# Finding the strain along [0001] under uniaxial stress that gives YSc (WC type) a target Fermi velocity

Calculations with PBEsol, done in FLEUR, are used to find the strain along [0001] under uniaxial stress at which the Fermi velocity of YSc (WC type) comes to 2.57 ×10⁵ m/s, within a tolerance of 0.01 ×10⁵ m/s. For reference, the available settings are -0.75, 0, +0.75 and +1.5 %, and no others.

The search starts at 0 %, with a result of 2.61 ×10⁵ m/s. Since the result is too high and the direction is not yet known, the next run is at -0.75 %. It yields 2.67 ×10⁵ m/s.

A straight line through the last two runs reaches the target at about +0.50 %. The nearest available setting is +0.75 %, which gives 2.55 ×10⁵ m/s. No setting meets the target of 2.57 ×10⁵ m/s. The neighbouring settings 0 % and +0.75 % give results on either side of it, and both fall outside the tolerance. Of these, +0.75 % comes closest at 2.55 ×10⁵ m/s. Interpolating linearly, the target would be reached at about +0.50 %.